The question is at which biaxial strain in the (001) plane the density of MgSnO2 (P2_1/m) reaches 4.579 g/cm³, within 0.005 g/cm³. Calculations with PBE+D3(BJ) in SIESTA 5.4.2 answer it. Calculations are available only at -1.5, -1, -0.5 and 0 %, so the answer must be chosen from these settings.

At 0 %, the starting point, the result is 4.515 g/cm³.

It is known that stretching a crystal usually lowers its density. The present value is too low, so the search moves to -1 % and obtains 4.578 g/cm³.

This agrees with the target of 4.579 g/cm³ within the tolerance, so the search ends after two runs.